**The biaxial strain in the (100) plane at which LuGe2 (Cmmm) reaches a given strain normal to the plane**

We look for the biaxial strain in the (100) plane that brings the strain normal to the plane of LuGe2 (Cmmm) to 1.233 %. A deviation of 0.100 % is allowed. The method is r2SCAN, in the unnamed plane-wave code. The choice of setting is limited to -2, -1, +1 and +2 %.

Start at +1 %. The result is -0.571 %. So far the value is too low. Since a crystal that is stretched in a plane usually gets thinner across it, we move to -1 %. The result is 0.584 %.

From the last two runs, a straight line puts the target at about -2.1 %. The nearest setting is -2 %. There we get 1.211 %. This is within the tolerance of the target value. We stop here after three runs.